We search for the pressure that brings the density of CuO (P6_3/mmc) to 5.606 g/cm³ within 0.020 g/cm³, using PBE+D3(BJ) in VASP 6.6.1. The available runs cover 0, 1.5, 3 and 4.5 GPa and no settings in between.

Starting at 0 GPa, the result is 5.242 g/cm³. The current result is too low, and pressure raises the density. The search therefore tries 1.5 GPa next and obtains 5.435 g/cm³.

The straight line through the two latest runs hits the target at about 2.8 GPa. We take 3 GPa, the nearest setting, and obtain 5.592 g/cm³. The result lies within the tolerance, which ends the search after three runs.

The runs described above appear below in chronological order.

```
pressure (GPa)  density (g/cm³)
0                         5.242
1.5                       5.435
3                         5.592
```